### Control of lattice parameter a in Sr2ZrTiO6 (Amm2) by pressure

We seek the pressure for which the calculated lattice parameter a of Sr2ZrTiO6 (Amm2) equals 7.845 Å within 0.005 Å. All runs use PBEsol in VASP. Calculations are available only at the following settings: 0, 2, 4, 6 and 8 GPa.

The search starts at 0 GPa. The result there is 7.941 Å. So far the value is too high. It is known that pressure usually shortens the lattice parameters. The search therefore moves to 4 GPa, with the result 7.892 Å. A linear estimate gives about 7.8 GPa. The next run uses the nearest available setting, 8 GPa, and yields 7.848 Å. The target is reached within the tolerance after three runs, and the search ends here.